### Crystals that contain gallium: search by maximum zone-centre phonon frequency without LO shift

This section searches 13 crystals that contain gallium for a maximum zone-centre phonon frequency without LO shift of 669.72 cm⁻¹ within 10.00 cm⁻¹, calculating one candidate after another with PBEsol in VASP 6.6.1.

Known volume per atom of the candidates (earlier calculations):

| candidate | volume per atom (Å³) |
|---|---|
| AlGaIn2Sb4 (P-42m) | 31.67 |
| Al2GaAsN2 (I-4m2) | 14.13 |
| MgScGaC2 (P-4m2) | 14.37 |
| Ga3P2N (I-4m2) | 16.83 |
| Ga2O3 (R-3c) | 9.73 |
| Ga2HgTe4 (I-4) | 31.33 |
| Ga4InP5 (Cm) | 21.05 |
| Sc2GaInS6 (Cm) | 21.10 |
| Al2GaSb2N (Cm) | 20.97 |
| Sc2GaInN4 (Pmm2) | 11.16 |
| GaRu2P (P2_1) | 13.46 |
| Al2Ga2InP5 (I-4m2) | 21.24 |
| AlGaInSb3 (P3m1) | 30.83 |

Earlier results for crystals that contain gallium show that those with a larger volume per atom mostly have a lower maximum zone-centre phonon frequency without LO shift. This guides the choice of the next candidate. The first run, on Sc2GaInN4, yields 626.64 cm⁻¹. The result falls short of the target. The next candidate has a smaller volume per atom: Ga2O3 (9.73 Å³), giving 669.77 cm⁻¹. The tolerance is met, and this crystal is the one looked for. The search took two runs.